At which biaxial strain in the (11-20) plane does the maximum zone-centre phonon frequency without LO shift of SiGe (P-3m1) come to 459 cm⁻¹, within 1 cm⁻¹? Calculations with PBE, run in VASP, are used to answer this. Runs are restricted to the settings 0, +0.8, +1.6 and +2.4 %.

First, 0 % is tried, giving 466 cm⁻¹.
The result from the first run, made at one end of the settings, is too high. The search is thus confined to one side, and +1.6 % follows. The value obtained is 459 cm⁻¹.
With this, the target of 459 cm⁻¹ is matched within the tolerance. The search ends here.